The problem is to find which of 10 crystals of three elements has an effective hole mass of 0.12 mₑ, within 0.01 mₑ. The effective hole mass is calculated with LDA in CP2K, for one candidate at a time. The table below lists the band gap of the candidates, as obtained in earlier calculations.

```
candidate  structure  band gap (eV)
Na2CdSe2        Ibam          1.201
ScInN2         P-4m2          1.324
Ga3B2P5          R3m          0.535
In2SeS           R3m          0.356
Al6AsP5           Cm          1.427
Ca5SeS4         C2/m          1.975
Y2CdS4        spinel          0.827
Zn2TeSe         P3m1          0.433
Al8As5P3          Pm          1.284
Al3SbAs2       I-4m2          1.236
```

Earlier results for crystals of three elements show that those with a larger band gap mostly have a larger effective hole mass as well. This guides the choice of the next candidate.

The search starts at Y2CdS4, whose calculated effective hole mass is 0.45 mₑ. Too high a value calls for a smaller band gap. The next candidate is In2SeS, at 0.356 eV, and it yields 0.12 mₑ. This crystal is therefore the one sought, and the search ends here.